Out of 13 crystals of space group Cc, we look for a crystal whose band gap comes to 3.98 eV, allowing 0.09 eV. Its band gap is computed candidate by candidate with r2SCAN in VASP 6.6.1. The structures used here were not relaxed with the same method but had been relaxed beforehand with PBEsol. For each candidate, the mean atomic mass is known in advance, as shown in the following table.

| candidate | mean atomic mass (u) |
|---|---|
| GaSbSe3 | 86 |
| Li3TaTe2Se2 | 77 |
| GaAl3As4 | 56 |
| Si3Ge3N8 | 30 |
| PtGeO3 | 63 |
| Si5GeP8 | 33 |
| SiGeSb2O | 72 |
| Si5GeSb8 | 85 |
| PdPtSiGe | 101 |
| Zn4SiS6 | 44 |
| BaAsBr | 97 |
| Zn4SnS6 | 52 |
| AlIn3S4 | 62 |

The choice of candidates is guided by what earlier results show for crystals of space group Cc, namely that those with a higher mean atomic mass mostly have a smaller band gap.

Taking Si5GeP8 first, we obtain 0.80 eV. That result is too low, so a crystal with a lower mean atomic mass comes next: Si3Ge3N8, whose mean atomic mass is 30 u. It gives 3.95 eV. With that, the search is over, since this crystal matches the target within the tolerance after two runs.